**Which of the crystals that contain silicon has the wanted formation energy**

The question was which of these 14 crystals that contain silicon has a formation energy of -0.72 eV/atom, give or take 0.10 eV/atom. I ran the candidates one by one with r2SCAN in VASP.

Each candidate's mean atomic mass was already available:

| candidate | structure | mean atomic mass (u) |
|---|---|---|
| Zn3CuSiSn3P8 | C2 | 55.73 |
| MgZnSi2O6 | Cm | 24.18 |
| SiGeSn4As8 | Pm | 83.92 |
| ZrTi3Si3Ge | Pm | 48.96 |
| Ti2Ni2SiGe | P2_1/m | 52.31 |
| TiSi3O8 | P-4m2 | 21.68 |
| TiNbSi3Ge | C2 | 49.61 |
| W2MoSi6 | C222 | 70.24 |
| GaCuSiSe4 | Aem2 | 68.18 |
| Mo2Si3Ge | Aem2 | 58.13 |
| HfSiGeSnO8 | Cmmm | 43.83 |
| Si6GeSnC4 | Cm | 33.99 |
| TiVSi4 | Amm2 | 35.19 |
| Pd2Si3Ge | Pn-3m | 61.62 |

I chose by mean atomic mass. In earlier results for crystals that contain silicon, crystals with a higher mean atomic mass mostly have a higher formation energy.

First up was Pd2Si3Ge. The result was -0.12 eV/atom.

The value was too high, so the next candidate needed a lower mean atomic mass. Ti2Ni2SiGe has 52.31 u. Its result was -0.79 eV/atom.

This one fits, so I stopped here.